Selection of a crystal with a given density from crystals of space group Pm that contain nitrogen

It is to be determined which of 13 crystals of space group Pm that contain nitrogen reaches a density of 9.2 g/cm³, with a tolerance of 0.2 g/cm³. The calculations are run one candidate at a time in UPET, with PET-MAD-S 1.6.

Known values of mean atomic mass for all candidates are given in the following table.

| candidate | mean atomic mass (u) |
|---|---|
| Al2Ga4SbN5 | 43.7 |
| Al2GaN3 | 27.6 |
| Sc3GaN4 | 32.6 |
| Si2Ge3SnN8 | 36.1 |
| ZrHf3Si2N2 | 88.9 |
| Ti3Si3N8 | 24.3 |
| HfSi3Ge2N8 | 37.1 |
| Al2Ga2PN3 | 33.3 |
| Sc2AlGaIn2N6 | 41.7 |
| ScAlGaInN4 | 39.1 |
| SiGeSnN4 | 39.4 |
| ZrHfTiRuN4 | 59.3 |
| Al2Ga2As2PN | 48.5 |

For crystals of space group Pm that contain nitrogen, earlier results indicate that the density is mostly higher when the mean atomic mass is higher. This trend was applied when selecting candidates. Al2Ga2As2PN is calculated first, and its density comes out as 4.2 g/cm³. Too low a value is found, so the search moves to a higher mean atomic mass. For ZrHf3Si2N2, with 88.9 u, 9.9 g/cm³ is obtained. With the result above the target, ZrHfTiRuN4 is calculated next, as its mean atomic mass of 59.3 u is lower. This yields 9.2 g/cm³. Since the result lies within the tolerance of the target, the search among the crystals is ended here, after three runs.